Using the unnamed code and PBEsol, a series of runs was performed on CoAgGe2 (Pmn2_1) to locate the pressure at which its lattice parameter b equals 5.7433 Å within 0.0030 Å. The setting may take the values 0, 1.5, 3 and 4.5 GPa and no others.

The value obtained at 0 GPa, the starting point, is 5.8025 Å. The result up to this point is too high. Given that pressure usually shortens the lattice parameters, the setting 1.5 GPa is taken next, and it gives 5.7788 Å. The previous step approached the target without reaching it. A run further along, at 4.5 GPa, gives 5.7414 Å. This agrees with the target of 5.7433 Å within the tolerance, and the search ends after three runs. Between the runs, interpolation gives about 4.35 GPa as the setting for precisely 5.7433 Å.